**Which of the crystals of four elements has the wanted volume per atom**

We are looking for a crystal among 13 crystals of four elements whose volume per atom is 11.4 Å³, give or take 0.6 Å³. Each candidate is calculated separately with PET-OMat-S+D3(BJ) in UPET. The following table gives the known mean atomic mass for each candidate.

```json
[
  {"candidate": "Zr2Hf2SeS7", "structure": "Cm", "mean atomic mass (u)": 70.23},
  {"candidate": "Rb4PdPtC4", "structure": "C2/m", "mean atomic mass (u)": 69.14},
  {"candidate": "TaNb2BiO10", "structure": "Amm2", "mean atomic mass (u)": 52.55},
  {"candidate": "In4BSb3As2", "structure": "Cm", "mean atomic mass (u)": 98.52},
  {"candidate": "PtSn2Se4S2", "structure": "Cm", "mean atomic mass (u)": 90.28},
  {"candidate": "AlGa3As2P2", "structure": "Amm2", "mean atomic mass (u)": 55.99},
  {"candidate": "TlAgHg2Te4", "structure": "I-42m", "mean atomic mass (u)": 152.98},
  {"candidate": "ZnCd4Se3S2", "structure": "Imm2", "mean atomic mass (u)": 81.61},
  {"candidate": "Cs2Li2SiO4", "structure": "P-1", "mean atomic mass (u)": 41.31},
  {"candidate": "Zr3HfSe7S", "structure": "P3m1", "mean atomic mass (u)": 86.42},
  {"candidate": "TiZn2SnO6", "structure": "R3", "mean atomic mass (u)": 39.33},
  {"candidate": "Ti2Sn2SeS7", "structure": "P3m1", "mean atomic mass (u)": 53.05},
  {"candidate": "BiSb5Te6Se3", "structure": "Cm", "mean atomic mass (u)": 121.35}
]
```

Among crystals of four elements, a higher mean atomic mass mostly goes with a larger volume per atom, according to earlier results. That helps us decide which candidate to try.

The search begins with In4BSb3As2. Its volume per atom is 28.4 Å³.

The value is above the target, so we go to a lower mean atomic mass. TiZn2SnO6, with 39.33 u, gives 11.0 Å³.

That matches the target within the tolerance, and the search ends with this crystal.